We ask at which strain along [111] under uniaxial stress the volume per atom of GaIn3As4 (P-43m) reaches 27.994 Å³ within 0.020 Å³, and answer this with PBE calculations in GPAW. We compute this quantity only at -0.8, 0, +0.8 and +1.6 %.

A first calculation at -0.8 % gives 27.898 Å³. The value so far is too low. Since stretching a crystal usually gives it more volume, the next run uses +0.8 %, which gives 28.126 Å³. A straight line through the last two runs reaches the target at about -0.13 %. The nearest available setting, 0 %, gives 28.007 Å³. We reach the target at 0 %, where the calculation gives 28.007 Å³.